The ionisation energy of films that contain scandium and the search for a given value

The question was which of 13 films that contain scandium has an ionisation energy of 5.43 eV, within 0.20 eV. The ionisation energy had to be calculated with r2SCAN+D3(BJ) in the unnamed plane-wave code for one candidate at a time. Earlier calculations provide the band gap for all of the candidates, which I list here.

| candidate | crystal structure | film | band gap (eV) |
|---|---|---|---|
| LaScO3(100) | Pnma | 5.8 Å | 3.79 |
| ScAlO3(11-20) | R3c | 7.7 Å | 4.33 |
| CuScO2(11-20) | P6_3/mmc | 6.5 Å | 2.52 |
| NaScZn4N4(100) | P2/m | 11.5 Å | 1.17 |
| ScInN2(11-20) | R-3m | 14.8 Å | 0.82 |
| ScZrTaO6(100) | P4_2nm | 4.8 Å | 4.43 |
| Sc4Se2SO3(100) | C2 | 4.4 Å | 2.15 |
| Sc4AlGaN6(010) | C2/m | 9.2 Å | 1.34 |
| ScTaO4(010) | P2/c | 5.7 Å | 4.60 |
| ScInCdO4(11-20) | R3m | 8.5 Å | 2.02 |
| Y2ScAlO6(11-20) | P-6m2 | 5.3 Å | 3.46 |
| ScInCu2O4(11-20) | P-3m1 | 6.5 Å | 0.84 |
| ScN(001) | rock salt | 4.5 Å | 0.86 |

The search was guided by a trend seen in earlier results for films that contain scandium, namely that a larger band gap mostly comes with a higher ionisation energy.

For Sc4AlGaN6(010), the first candidate, the result was 3.51 eV. To bring the value up, the next crystal needed a larger band gap. I took Y2ScAlO6(11-20), with 3.46 eV, and the result was 5.03 eV. A straight line through the last two results puts the target at a band gap of about 4.02 eV. Of the candidates left, LaScO3(100) comes nearest, at 3.79 eV, and it gave 5.55 eV. The search can stop here, as this crystal matches the target value, 5.43 eV.